At what number of layers does MoTe2 (P6_3/mmc) reach a band gap of 1.879 eV, to within 0.020 eV? Calculations with PBE0@PBE in GPAW 26.7.0 answer this. Before these calculations, all structures had been relaxed using rVV10. The set of possible runs is fixed: 1, 2, 3 and 4 layers.

The first run, at 4 layers, gives 1.812 eV. With the first run at the end of the available range and its result too low, the search can only move one way. Next is 2 layers, which gives 2.028 eV. The runs at 2 layers and 4 layers lie on either side of the target, so the next one is at 3 layers, between them, giving 1.875 eV. The result lies within the tolerance, which ends the search after three runs.

Summary of runs, earliest first:

| layers | band gap (eV) |
|---|---|
| 4 | 1.812 |
| 2 | 2.028 |
| 3 | 1.875 |